In-plane stress of BAs (wurtzite) as a function of biaxial strain in the (0001) plane

Target: an in-plane stress of 7.1 GPa ± 0.8 GPa for BAs (wurtzite), by adjusting the biaxial strain in the (0001) plane. Calculations: WC, GPAW 26.7.0. Settings available for runs: -2, -1, +1 and +2 %. Intermediate values are not covered.

The first run, at −2 %, gives −8.5 GPa. So far the result is too low. It is known that more stretching needs more tensile stress, so −1 % is the next setting to try. It gives −4.1 GPa. A linear estimate from the last two points puts the target near +1.5 %. We run at +2 %, the closest setting, and get 7.1 GPa. That is close enough to the target of 7.1 GPa, and no further runs are needed.